# Surface energy across films that contain molybdenum: searching for a target value

Out of 11 films that contain molybdenum, the goal is one with a surface energy of 1.915 J/m², within 0.060 J/m². Candidates are calculated one after another with PET-OMAD-S in UPET. The mean nearest-neighbour distance of every candidate is available from previous calculations, listed below.

| candidate | crystal structure | film | mean nearest-neighbour distance (Å) |
|---|---|---|---|
| TaWMo3(010) | Cm | 8.9 Å | 2.64 |
| WMo(100) | Cmmm | 7.9 Å | 2.64 |
| HfMoSi(100) | Pnma | 3.5 Å | 2.54 |
| TaW2Mo2(010) | Fmm2 | 6.8 Å | 2.69 |
| RuMoN2(11-20) | P6_3/mmc | 4.3 Å | 2.02 |
| W3Mo(010) | P2_1/m | 6.7 Å | 2.67 |
| TiMoN2(10-10) | P-3m1 | 5.0 Å | 2.03 |
| W2Mo5(001) | C2/m | 15.7 Å | 2.63 |
| MoSi2(0001) | P6_222 | 13.1 Å | 2.50 |
| TaMo(100) | Cmmm | 11.3 Å | 2.69 |
| MoSiGe(110) | I4mm | 4.6 Å | 2.52 |

Among films that contain molybdenum, a larger mean nearest-neighbour distance has mostly gone together with a higher surface energy in earlier results, and we can use that to pick candidates. I started with HfMoSi(100), which gives 2.801 J/m². That is too high, so the next candidate should have a smaller mean nearest-neighbour distance: TiMoN2(10-10), with 2.03 Å. It gives 1.778 J/m². That is too low, so the next candidate should have a larger mean nearest-neighbour distance: MoSi2(0001), with 2.50 Å. It gives 1.880 J/m². So this crystal is the one, found after three runs.